Target ionisation energy: a search through single layers that contain chlorine

The question was which of 11 single layers that contain chlorine came to an ionisation energy of 8.12 eV, within 0.05 eV. Candidates were calculated one after the other with HSE06 in Quantum ESPRESSO. The calculations started from structures already relaxed with PBE.

For each candidate the band gap had been calculated before. The table gives these values.

| candidate | band gap (eV) |
|---|---|
| CaMgCl4 | 6.9 |
| CoCl2 | 3.7 |
| CrCl3 | 3.7 |
| H3ClO | 7.2 |
| CrI2Cl | 2.2 |
| MnCl2 | 4.7 |
| MgCdCl4 | 5.4 |
| Mg2Br3Cl | 5.9 |
| MgCl2 | 7.3 |
| Hg2Br3Cl | 4.0 |
| MgHgCl4 | 3.7 |

The next candidate was chosen using earlier results for single layers that contain chlorine, in which a larger band gap mostly came with a higher ionisation energy.

The first crystal calculated was MgCl2, with a result of 9.23 eV. Since the value was too high, the next candidate needed a smaller band gap. Hg2Br3Cl, at 4.0 eV, was run and gave 8.09 eV. That matched the target of 8.12 eV within the tolerance, and the search among crystals stopped here.